# Finding a crystal with a set minimum direct gap among crystals that contain magnesium

Which of 11 crystals that contain magnesium has a minimum direct gap of 5.86 eV, within 0.20 eV? Candidates are calculated one at a time, using HSE06@PBE in GPAW 26.7.0. Structure relaxation used a different method: PBE.

For every candidate, the mean atomic mass is already known:

| candidate | structure | mean atomic mass (u) |
|---|---|---|
| MgHgSe2 | R3m | 95.7 |
| MgCdS2 | P3m1 | 50.2 |
| Mg2PCl | P3m1 | 28.8 |
| Mg2SiO4 | I-42d | 20.1 |
| LiMgP | P4/nmm | 20.7 |
| MgSiO3 | R3c | 20.1 |
| Mg3HgS4 | P3m1 | 50.2 |
| MgCN2 | R-3m | 16.1 |
| Mg3Se2S | Imm2 | 43.8 |
| BaSrMgTeO6 | F-43m | 47.3 |
| MgZn5Hg2Te8 | P3m1 | 110.8 |

The choice is guided by earlier results for crystals that contain magnesium. There, a higher mean atomic mass usually means a smaller minimum direct gap.

MgHgSe2 is calculated first. It gives 0.96 eV.

Too low. Mg2SiO4, with a lower mean atomic mass of 20.1 u, comes next. It yields 5.95 eV.

This crystal fits the requirement. No further candidates are needed.